Which of 10 crystals that contain lead has a minimum direct gap of 1.2 eV, give or take 0.1 eV? To answer this, we calculate the minimum direct gap of one candidate after another, using WC in ABINIT. The structures entering these calculations come from an earlier relaxation with PBEsol.

We can use the mean atomic mass, which is already known for all candidates, and which the table below lists.

```
candidate	mean atomic mass (u)
CsPbI3 (cubic perovskite)	144.16
PbTiO3 (P4mm)	60.61
Li8PbO6 (R-3)	23.91
ZrHfPb2O6 (Pmm2)	78.01
ZnPbBi2O6 (R3)	78.65
Sr2TiPbO6 (P4/mmm)	52.63
Sr2TiPbO6 (P4mm)	52.63
HfPbSO2 (P4/mmm)	89.95
Pb2TeSe (R-3m)	155.24
ZrTiPb2O6 (R3m)	64.95
```

Earlier results for crystals that contain lead show that those with a higher mean atomic mass mostly have a smaller minimum direct gap, and we use this to guide the choice of candidates. As a first candidate we take ZnPbBi2O6, which gives 1.9 eV. Since we are above the target, the next candidate should have a higher mean atomic mass. We choose CsPbI3, whose mean atomic mass is 144.16 u, and get 1.2 eV. This crystal is therefore the one we were looking for, and the search ends here.